Matching a wanted maximum zone-centre phonon frequency without LO shift within crystals that contain palladium

The task is to find which of 10 crystals that contain palladium reaches a maximum zone-centre phonon frequency without LO shift of 190 cm⁻¹ ±8 cm⁻¹. Candidates are run one by one with PET-OMat-S in UPET. Candidates and their known mean atomic mass:

```
candidate            mean atomic mass (u)
MnFeNi4Pd2 (P4/mmm)                 69.80
HfPdRuSi2 (I-4m2)                   88.43
Co2Ni3PdRu2 (Pmm2)                  75.31
Ti3CoPd2Ge3 (Amm2)                  70.36
CoAgPdPt (Pmmm)                    117.08
Lu3PdPt2Bi3 (Imm2)                 183.16
PdPtGe (I-4m2)                     124.71
Pd2PtWSi4 (Pm)                      88.01
Ag3Pd (Cmmm)                       107.51
AuPd3 (Cu3Au type)                 129.06
```

Among crystals that contain palladium, those with a higher mean atomic mass have mostly had a lower maximum zone-centre phonon frequency without LO shift in earlier results. That guides which candidate to try. The first candidate is PdPtGe, with a maximum zone-centre phonon frequency without LO shift of 215 cm⁻¹. Above the target. A higher mean atomic mass is tried with AuPd3 (129.06 u), which gives 194 cm⁻¹. It matches 190 cm⁻¹, which ends the search after two runs.